At which strain along [010] under uniaxial stress does the band gap of CdGeI4 (Pm) come to 2.457 eV, to within 0.010 eV? Calculations with HSE06@PBE in GPAW are used to find out. All calculations used geometries relaxed beforehand with PBE+D3(BJ). Calculations are available only at the following settings: -2.25, -1.5, -0.75 and 0 %.

The first run, at 0 %, gives 2.572 eV.

Starting from an end setting gave a result that is too high. The search therefore proceeds in the one direction left open, to -1.5 %, where the result is 2.410 eV.

A linear estimate from the last two points puts the target near -1.06 %. The run at -0.75 %, the closest available setting, gives 2.455 eV.

At -0.75 %, the value of 2.455 eV meets the target. No further runs are needed.